**Biaxial strain in the (001) plane required for a target density in Al2GaN3 (Immm)**

The aim is to find the biaxial strain in the (001) plane at which Al2GaN3 (Immm) has a density of 5.155 g/cm³, to within 0.020 g/cm³. Calculations were performed with SevenNet-l3i5+D3(BJ) using SevenNet. The search is restricted to the computed settings, namely -2, -1, 0, +1 and +2 %.

The run at 0 %, the first of the series, gives 5.316 g/cm³. As stretching a crystal usually lowers its density, and the value obtained so far was too high, the search continued with +1 %. The result was 5.236 g/cm³. A straight line through the last two runs reaches the target at about +2.0 %. The nearest available setting is +2 %, which gives 5.157 g/cm³. As the result falls within the tolerance, the search is complete.